Which of 10 point defects in crystals that contain sulfur has a change in volume per atom of -0.951 %, within 0.200 %? The change in volume per atom is determined for one candidate at a time with Quantum ESPRESSO using rev-vdW-DF2.

Previous calculations have established the distance to the site's neighbours for each candidate, and the table that follows gathers these results.

```
candidate   crystal structure                      defect  mean distance to neighbours (Å)
NbWSe3S                  P3m1                    16.7% As                            2.570
WMoTe2S2                 P3m1  Bi-doped, cell of 24 atoms                            2.886
Mo4Te3SeS4               P3m1  Sb-doped, cell of 36 atoms                            2.768
WMo3Te4S4                P3m1  Sb-doped, cell of 36 atoms                            2.772
HgS                    P3_221  Te-doped, cell of 24 atoms                            2.675
Mo4Te5S3                 P3m1  Se-doped, cell of 36 atoms                            2.549
W3MoSe7S                 P3m1                    11.1% Bi                            2.783
Ti2TeSe2S                P3m1  Sb-doped, cell of 24 atoms                            2.917
Se5S                       P1                    6.67% Sb                            2.682
Pt3Se5S                    Cm   P-doped, cell of 27 atoms                            2.422
```

Earlier results for point defects in crystals that contain sulfur show that those with a larger distance to the site's neighbours mostly have a larger change in volume per atom, and this trend guided the choice of candidates.

The first calculation, for Sb-doped Mo4Te3SeS4, returns -0.633 %.

Because the last value is too high, Se5S with 6.67% Sb is chosen next for its smaller distance to the site's neighbours of 2.682 Å, yielding -0.413 %.

Against expectation, Se5S with 6.67% Sb takes the search further from the target, showing that the distance to the site's neighbours does not account for everything. As the result exceeds the target, the search turns to a crystal with a smaller distance to the site's neighbours, namely Te-doped HgS (2.675 Å), and obtains 3.053 %.

That Te-doped HgS moves the result away from the target shows the limits of the rule of thumb, since the distance to the site's neighbours is not all that counts. As the result exceeds the target, the search turns to a crystal with a smaller distance to the site's neighbours, namely P-doped Pt3Se5S (2.422 Å), and obtains -1.728 %.

Since the target is undershot, the next candidate is Se-doped Mo4Te5S3, whose distance to the site's neighbours is larger at 2.549 Å, and it returns -0.858 %.

The crystal thus satisfies the requirement, and the search concluded after five runs.